### Effective hole mass of crystals of space group C2/m: screening for a target value

Target: effective hole mass of 0.55 mₑ, within 0.06 mₑ, among 9 crystals of space group C2/m. Method r2SCAN, program unnamed, one candidate per run. Relaxation of the structures had been done with PBEsol in advance.

Earlier calculations give the band gap of all candidates. They are collected in the following table.

```
candidate	band gap (eV)
Sc2Al3GaN6	2.177
Al4SnO8	4.298
YSc3Al2N6	0.872
Sc3Al2BN6	0.492
SnCS4	1.063
Sc2Al2SiO8	4.421
Sc4InN5	1.110
LuGaO3	3.440
Sc3InN4	1.367
```

Earlier results for crystals of space group C2/m show that those with a larger band gap mostly have a larger effective hole mass. This trend, which holds for crystals of space group C2/m, was used to guide the choice. The search begins with Sc2Al2SiO8, which gives 1.90 mₑ. This is too high, so a crystal with a smaller band gap is taken next: Sc2Al3GaN6, with 2.177 eV. It gives 0.52 mₑ. This matches the target within the tolerance, and the search ends with this crystal.